Calculations with PBEsol, performed with VASP, are used to establish at which biaxial strain in the (110) plane the mean nearest-neighbour distance of LiCl (rock salt) comes to 2.535 Å within 0.001 Å. The settings open to calculation are restricted to 0, +0.8, +1.6 and +2.4 %.

The first run, at 0 %, gives 2.530 Å.

The value obtained so far is too low. Since stretching a crystal usually moves its atoms apart, the next run is made at +0.8 %, which gives 2.535 Å.

With this result the target of 2.535 Å is reached within the tolerance, and the search is ended.